The strain along [1-100] under uniaxial stress at which the transverse strain of NiO2 (CdI2 type) reaches −0.365 %, within 0.040 %, is sought. It is determined by calculations with HSE06+D3 in VASP. The available settings are restricted to -1.6, -0.8, +0.8 and +1.6 %.

A first calculation is made at −1.6 %, with the result 0.503 %. A value that is too high has been obtained up to this point. Given that a crystal that is stretched in one direction usually shrinks across it, the next run is made at +0.8 %. The result is −0.115 %.

The last two runs, joined by a straight line, put the target at roughly +1.77 %. The run is made at +1.6 %, the nearest available setting, and gives −0.374 %. The target of −0.365 % is thus reached within the tolerance, and the search ends here.